To see where the volume per atom of VSi5C6 (P-4m2) comes to 10.16 Å³ within 0.02 Å³, I varied the pressure and calculated each case with PBEsol in Quantum ESPRESSO 7.5. Any run I do has to be at one of 0, 2.5, 5, 7.5 and 10 GPa, as no other settings are possible.

At 0 GPa, the first result was 10.50 Å³. The value so far was too high. Since pressure lowers the volume per atom, I knew which side to go to, and the next run at 2.5 GPa gave 10.38 Å³.

Following a straight line through the last two results, I expected the target near 7.1 GPa. So I tried 7.5 GPa, the nearest setting, and got 10.17 Å³. Close enough to the target, so I stopped here.